The question is which of 12 crystals of four elements has a volume per atom of 25.999 Å³, within 0.800 Å³. The volume per atom is calculated with PET-OMAD-S in UPET 0.3.1, one candidate at a time. The table below gives the known mean atomic mass of every candidate.

```
candidate,mean atomic mass (u)
Sc3Ta3Al2N2 (Amm2),76.0
Al6Sb2AsP3 (C2),47.8
La4AlAgSn2 (C2/m),116.0
Al2GaInO6 (P-3m1),33.5
In2CuAgS4 (I-4),66.2
Y4Sb2AsP (P2/m),88.1
Mg2PbSe2S (P-3m1),74.3
NaLiTa2O6 (R3),48.8
MgZnCdTe3 (P3m1),97.5
CrRe2MoO12 (I4/mmm),44.5
CaScGeH (P-6m2),39.7
Cs2SrSnCl6 (P4/mmm),68.5
```

The choice was guided by earlier results for crystals of four elements, in which a higher mean atomic mass usually accompanied a larger volume per atom.

For In2CuAgS4, the first crystal calculated, the volume per atom is 22.269 Å³.

The result lies below the target, and the search moves to a higher mean atomic mass. For Sc3Ta3Al2N2 (76.0 u) the calculation yields 15.369 Å³.

Against the general tendency, Sc3Ta3Al2N2 lies further from the target, indicating that other factors besides the mean atomic mass play a part. Since the value falls short of the target, the next candidate is La4AlAgSn2, whose mean atomic mass is higher at 116.0 u. Its result is 27.110 Å³.

The result lies above the target, and the search moves to a lower mean atomic mass. For MgZnCdTe3 (97.5 u) the calculation yields 31.818 Å³.

The result for MgZnCdTe3 moved away from the target, contrary to the rule of thumb, which shows that the mean atomic mass is not the only factor. As the value is above the target, Y4Sb2AsP is chosen next for its lower mean atomic mass of 88.1 u, and it gives 25.575 Å³.

Its result meets the target of 25.999 Å³ within the tolerance, which identifies it as the crystal sought.